**Which of the crystals that contain titanium has the wanted transverse speed of sound**

Question: which of 10 crystals that contain titanium has a transverse speed of sound of 2.491 km/s, within 0.100 km/s? The transverse speed of sound is calculated with LDA in VASP 6.6.1, one candidate at a time. The table lists the known mean atomic mass of each candidate.

| candidate | structure | mean atomic mass (u) |
|---|---|---|
| TiTaGe2 | Amm2 | 93.5 |
| TiNbRu2 | Heusler | 85.7 |
| Ti2VB6 | R-3m | 23.5 |
| TiAs | rock salt | 61.4 |
| HfTi2Fe | P4/mmm | 82.5 |
| Sr2HfTiO6 | P4mm | 49.8 |
| TiGeO3 | cubic perovskite | 33.7 |
| SrTiO3 | cubic perovskite | 36.7 |
| SrTi2PbO6 | Fm-3m | 48.7 |
| TiTaW2 | Cmm2 | 149.1 |

The choice uses a trend from earlier results for crystals that contain titanium: where the mean atomic mass is higher, the transverse speed of sound is mostly lower. The search starts with TiGeO3, which gives 4.296 km/s. The value exceeds the target, so the choice moves to a higher mean atomic mass. HfTi2Fe (82.5 u) gives 2.533 km/s. This is the crystal sought, and the search stops here after two runs.